The task is to find, among 13 films that contain zinc, one with a work function of 3.795 eV, within 0.080 eV. Candidates are calculated one by one with r2SCAN in the unnamed code. Below are the candidates with their mean nearest-neighbour distance, taken from earlier calculations.

```
candidate            crystal structure                     film  mean nearest-neighbour distance (Å)
Sr5Zn2Al3Ge5(11-20)                  –  11 Å, Zn at the surface                                 2.70
ZnCd3O4(010)                      C2/m                    8.2 Å                                 2.14
Mn2ZnO6(10-10)                   P-31m                   12.4 Å                                 1.77
ZnHgPd2(101)                         –   9 Å, Hg at the surface                                 2.61
Zn3Ru(100)                      I4/mmm                    3.7 Å                                 2.48
Lu4Zn2CuIr(10-10)                 R-3m                    5.5 Å                                 2.77
Ti2ZnSn(110)                      Pmmm                   11.8 Å                                 2.80
Zn2Cu2AgPdPt2(110)                   –   9 Å, Pd at the surface                                 2.59
ZnGaAu(10-10)                    P-62m                   12.5 Å                                 2.64
Th4ZnAg(101)                         –   9 Å, Zn at the surface                                 3.05
SrZnAu5(100)                         –  11 Å, Au at the surface                                 2.80
Zn2Co3Pt15(111)                      –  11 Å, Zn at the surface                                 2.69
MgZnCuP2(11-20)                      –   8 Å, Cu at the surface                                 2.36
```

The choice is guided by earlier results. For films that contain zinc, a larger mean nearest-neighbour distance mostly means a smaller work function.

For the first candidate, Sr5Zn2Al3Ge5(11-20), the work function is 3.237 eV. Below target. We move to a smaller mean nearest-neighbour distance and calculate Zn3Ru(100), at 2.48 Å. This gives 3.836 eV. Its result meets the target of 3.795 eV. This crystal is the answer.